### Finding the share of As replaced by Al that gives TaNb2MoAs8 (Cm) a chosen density of states near the Fermi level

We seek the share of As replaced by Al at which TaNb2MoAs8 (Cm) has a density of states near the Fermi level of 0.290 states/eV per atom, within 0.001 states/eV per atom. The calculations use PBE in VASP. The structures used here come from a relaxation with PBEsol. Only the following settings can be computed: 0, 4.17, 6.25 and 12.5 %.

A run at 6.25 % comes first. It returns 0.308 states/eV per atom. The value is too high. With one run, the direction is unclear. We add a run at 12.5 %, with result 0.375 states/eV per atom. A straight line through the last two runs reaches the target at about 4.6 %. The nearest available setting is 4.17 %. It gives 0.290 states/eV per atom. This is within the tolerance. The search ends.